Problem: at which strain along [001] under uniaxial stress does the Fermi velocity of TiN (rock salt) reach 7.186 ×10⁵ m/s, to within 0.010 ×10⁵ m/s? We answer this with PBEsol calculations in the unnamed plane-wave code. Keep in mind that calculations are available only at 0, +1.2, +2.4 and +3.6 %, so the answer has to be one of these settings.

The first run, at 0 %, gives 7.356 ×10⁵ m/s.

Result of the first run, at an extreme setting: too high. Settings on one side are therefore excluded, and +1.2 % is run next. It gives 7.268 ×10⁵ m/s.

A straight line through the last two runs reaches the target at about +2.3 %. The nearest available setting is +2.4 %, which gives 7.180 ×10⁵ m/s.

That is within the tolerance, which ends the search after three runs.

All runs discussed so far are collected below in the order in which they were made.

```
strain (%)  mean Fermi velocity (×10⁵ m/s)
0                                    7.356
1.2                                  7.268
2.4                                  7.180
```